The task in this entry is to find, among 11 crystals of space group P3m1, one whose transverse speed of sound is 1.39 km/s within 0.08 km/s. Each candidate is calculated separately with MACE-MPA-0 in MACE. The volume per atom of each candidate is known from earlier calculations and is listed below.

```json
[
  {"candidate": "Zn6TeSe2S3", "volume per atom (Å³)": 22.82},
  {"candidate": "Al2InN3", "volume per atom (Å³)": 12.23},
  {"candidate": "Al2In2Sb2PN", "volume per atom (Å³)": 25.44},
  {"candidate": "Mg4SiGeO8", "volume per atom (Å³)": 11.12},
  {"candidate": "Zn3HgTe2S2", "volume per atom (Å³)": 26.38},
  {"candidate": "Al2Co2Cu", "volume per atom (Å³)": 13.36},
  {"candidate": "AlIn2P3", "volume per atom (Å³)": 24.53},
  {"candidate": "Al3CoNiIr", "volume per atom (Å³)": 12.62},
  {"candidate": "MgCd2Co3O6", "volume per atom (Å³)": 13.67},
  {"candidate": "MgZn5TeS5", "volume per atom (Å³)": 22.06},
  {"candidate": "MgZnCd2Se2S2", "volume per atom (Å³)": 25.89}
]
```

The choice is guided by a trend seen earlier for crystals of space group P3m1. Where the volume per atom is larger, the transverse speed of sound is mostly lower.

I start with AlIn2P3 and obtain 2.90 km/s.

That is too high, so I turn to a crystal with a larger volume per atom: Zn3HgTe2S2, whose volume per atom is 26.38 Å³. It gives 1.39 km/s.

With this result the crystal matches the target, and I stop.